## Selecting from crystals of three elements by band gap

Of 8 crystals of three elements, which reaches a band gap of 1.583 eV (tolerance 0.100 eV)? Each candidate is calculated in turn with PBE in CP2K. Formation energy of each candidate, from earlier calculations:

| candidate | structure | formation energy (eV/atom) |
|---|---|---|
| AlCuS2 | I-42d | −0.8673 |
| TiGe3O8 | Immm | −1.8482 |
| NbAlFe2 | Heusler | −0.3203 |
| YGaO3 | I4/mcm | −2.5579 |
| BaWO4 | I4_1/a | −2.7385 |
| Zr3Ge3N8 | Imm2 | −0.6198 |
| BaNi2As2 | I4/mmm | −0.6257 |
| Al3As2N | I-4m2 | −0.4989 |

Among crystals of three elements, those with a higher formation energy have mostly had a smaller band gap in earlier results. The choice follows this trend. First run on BaNi2As2: 0.000 eV. Since the value is below the target, TiGe3O8 follows, with its lower formation energy of −1.8482 eV/atom. It gives 1.497 eV. This crystal is the one sought. Search complete.